The mean nearest-neighbour distance of crystals of space group R3: a screening

This search goes through 11 crystals of space group R3 to find a mean nearest-neighbour distance of 2.0731 Å, within 0.0300 Å. We calculate the mean nearest-neighbour distance with WC in SIESTA for one crystal at a time. We start from the mean atomic mass of each candidate, which the table gives:

| candidate | mean atomic mass (u) |
|---|---|
| Sc2FeRuO6 | 34.3 |
| Al3GaSe6 | 62.4 |
| ScAl2BiO6 | 40.4 |
| NaNb2CuO6 | 36.8 |
| HfZn2SiO6 | 43.3 |
| Li2TaNbO6 | 38.4 |
| Hf2ZnCdO6 | 63.1 |
| ScAlIn2O6 | 39.8 |
| NaLiBi2O6 | 54.4 |
| Pt4Pb7Sb | 196.0 |
| MgHgSi2O6 | 37.7 |

Earlier results for crystals of space group R3 show that those with a higher mean atomic mass mostly have a larger mean nearest-neighbour distance, and this guides the choice of the next candidate.

For Pt4Pb7Sb, the first candidate, the calculated mean nearest-neighbour distance is 2.7479 Å. Since the value is too high, we choose Hf2ZnCdO6, with a lower mean atomic mass of 63.1 u. The calculation gives 2.0529 Å. This crystal is therefore the one the search looks for.